## Tuning the volume per atom of ThHg2 (P6_3/mmc) by changing the biaxial strain in the (10-10) plane

Our goal was a volume per atom of 25.55 Å³, within 0.04 Å³, for ThHg2 (P6_3/mmc). The question was which biaxial strain in the (10-10) plane gave this, and we found out by calculation with r2SCAN in the unnamed plane-wave code. We restricted ourselves to -3.6, -2.4, -1.2 and 0 %, because no calculations could be carried out at any other setting.

The first run, at 0 %, gave 25.88 Å³.

At this point the value was too high. We knew that stretching a crystal usually gives it more volume, so we chose -1.2 % as the next setting, on the side that this pointed to. It gave 25.55 Å³. This was within the tolerance, so the search stopped here.